Among 11 crystals that contain magnesium, we look for one with a cohesive energy of 5.045 eV/atom, to within 0.070 eV/atom. Calculations use AFQMC in the unnamed code with VASP 6.6.1, one candidate per run. The crystal structures had been relaxed with r2SCAN before these calculations.

For each candidate, the mean atomic mass is known in advance:

| candidate | mean atomic mass (u) |
|---|---|
| MgO (wurtzite) | 20.2 |
| Mg2AsN3 (Cmc2_1) | 27.6 |
| MgC2 (C2/m) | 16.1 |
| MgAs2O6 (C2/m) | 30.0 |
| MgS (NiAs type) | 28.2 |
| MgSe (zinc blende) | 51.6 |
| MgSe (wurtzite) | 51.6 |
| Ca2MgO3 (P-3m1) | 25.4 |
| MgP2O6 (C2/m) | 20.2 |
| SrMg2O3 (Immm) | 30.7 |
| MgCdTe2 (P-3m1) | 98.0 |

Among crystals that contain magnesium, a higher mean atomic mass has mostly gone with a lower cohesive energy in earlier results, and this guides which candidate we try.

1. For MgC2, the first crystal calculated, the cohesive energy is 5.261 eV/atom.
2. That result is too high, so a crystal with a higher mean atomic mass comes next: MgO, whose mean atomic mass is 20.2 u. It gives 5.086 eV/atom.

MgO meets the target with 5.086 eV/atom, after two runs.